**Target minimum direct gap: candidates from crystals of four elements**

Which of these 12 crystals of four elements comes to a minimum direct gap of 4.26 eV within 0.10 eV? Candidates are taken one at a time, with r2SCAN+D4 calculations in VASP 6.6.1.

Earlier calculations give the following values of formation energy for the candidates.

```
candidate    structure  formation energy (eV/atom)
RbCaIBr2          Pmma                     -2.2243
BiSbTe2S           R3m                     -0.2119
CsCaIBr2          Pmma                     -2.2842
Al5GaAs5P           Cm                     -0.6000
Cd3Bi2S2Cl8       C2/m                     -1.0949
Al2GaInSb4       P-4m2                     -0.2105
AlGa3SbAs3        Amm2                     -0.3942
Al5InAs5P           Cm                     -0.5749
InSb2BrO4       P4/mmm                     -1.5645
Zn2Al3GaO8        R-3m                     -2.7645
Al5SbAs5P           Cm                     -0.4031
AlGa3As3P         Amm2                     -0.4941
```

Earlier results for crystals of four elements show that those with a higher formation energy mostly have a smaller minimum direct gap, which guides the choice here.

We begin with Al5SbAs5P. Its minimum direct gap is calculated as 1.00 eV.

Since that is too low, CsCaIBr2 is run next for its lower formation energy (-2.2842 eV/atom). It gives 4.47 eV.

By a linear estimate the target sits at a formation energy of about -2.1704 eV/atom, so the next candidate is RbCaIBr2, with -2.2243 eV/atom, the nearest of those left. Result: 4.23 eV.

That matches the target of 4.26 eV. Search closed after three runs.